**Which biaxial strain in the (100) plane gives the target density in MgZnO2 (P-4m2)**

Runs in UPET 0.3.1 with PET-OMat-S+D3(BJ) are used to find the biaxial strain in the (100) plane at which the density of MgZnO2 (P-4m2) comes to 4.169 g/cm³, to within 0.008 g/cm³. The choice is restricted to -1.6, -0.8, 0, +0.8 and +1.6 %.

At -0.8 %, the first calculation gives 4.243 g/cm³.

0 % is tried next because the value so far is too high and stretching a crystal usually lowers its density. The result is 4.205 g/cm³.

A straight line through the two latest points meets the target at roughly +0.76 %. Next is +0.8 %, the nearest available, giving 4.166 g/cm³.

The result is within the tolerance. The search is complete after three runs.

Table of runs, in order of calculation.

```
strain (%)  density (g/cm³)
-0.8                  4.243
0                     4.205
0.8                   4.166
```